**Looking through crystals that contain calcium for the right formation energy**

This example shows how to search 12 crystals that contain calcium for a formation energy of -0.301 eV/atom, to within 0.070 eV/atom, by calculating the formation energy of one candidate at a time with PBEsol in VASP 6.6.1.

From earlier calculations we already know the volume per atom of each candidate:

```
candidate	structure	volume per atom (Å³)
CaSi2Ge2	P-3m1	20.736
Ca2ScAsO6	I4/m	11.226
BaCaCd2Si2	Pmm2	26.568
CaGa2	cubic Laves	19.958
CaZnO2	P-4m2	12.979
CaFePb2O4	Pmmm	15.292
CaScAl4	Pmma	19.236
Ba2Ca2HgPd3O8	P4/mmm	15.727
CaAgGe	P-62m	20.738
CaMg7Ge4	P-43m	22.463
CaPd2P2	I4/mmm	16.298
CaZrIr4	Pmma	17.075
```

A helpful pattern from earlier results on crystals that contain calcium is that a larger volume per atom usually comes with a higher formation energy. We follow it when choosing. Our first calculation is for CaAgGe, and it gives -0.456 eV/atom. That is too low, so we pick a crystal with a larger volume per atom: CaMg7Ge4, whose volume per atom is 22.463 Å³. It gives -0.316 eV/atom. This lies within the tolerance, so we have found our crystal after two runs.